### Screening films with (101) faces by minimum direct gap

Out of 14 films with (101) faces, we want one whose minimum direct gap comes to 1.52 eV, with a tolerance of 0.10 eV. The minimum direct gap is computed with PBEsol in Quantum ESPRESSO 7.5, one candidate after another.

Here are the mean nearest-neighbour distances of the candidates, all from earlier calculations.

| candidate | crystal structure | film | mean nearest-neighbour distance (Å) |
|---|---|---|---|
| Ba3In2O6(101) | I4/mmm | 12.4 Å | 2.239 |
| ZrO2(101) | P4_2/nmc | 8.8 Å | 2.070 |
| ScAlN2(101) | I4_1/amd | 7.7 Å | 1.971 |
| LaSbTe(101) | P4/nmm | 7.9 Å | 3.059 |
| Zr4HfO10(101) | I4/m | 8.5 Å | 2.028 |
| In2CdSe4(101) | I-42m | 5.2 Å | 2.602 |
| Bi2SO2(101) | I4/mmm | 10.9 Å | 2.326 |
| Bi2TeO2(101) | I4/mmm | 11.3 Å | 2.412 |
| Hf2N2O(101) | I4/mmm | 7.4 Å | 1.999 |
| Cu2HgI4(101) | I-42m | 5.4 Å | 2.530 |
| TiO2(101) | P4_2/mnm | 5.0 Å | 1.798 |
| InTe(101) | I4/mcm | 5.4 Å | 2.880 |
| Li3Mg4CuN4(101) | – | 12 Å, Cu at the surface | 1.991 |
| SrCu2S2(101) | I4/mmm | 10.7 Å | 2.425 |

Within films with (101) faces, earlier results link the two properties. Crystals with a larger mean nearest-neighbour distance mostly have a smaller minimum direct gap, and we pick the next candidate with this in mind.

1. The first candidate is Zr4HfO10(101), and its minimum direct gap comes out as 3.97 eV.
2. We are above the target. The next crystal, InTe(101), has a larger mean nearest-neighbour distance (2.880 Å) and gives 0.51 eV.
3. A linear estimate from the last two results points to a mean nearest-neighbour distance of roughly 2.631 Å. The closest candidate left is In2CdSe4(101), at 2.602 Å, which gives 1.56 eV.

With this result, the crystal we were after has been found.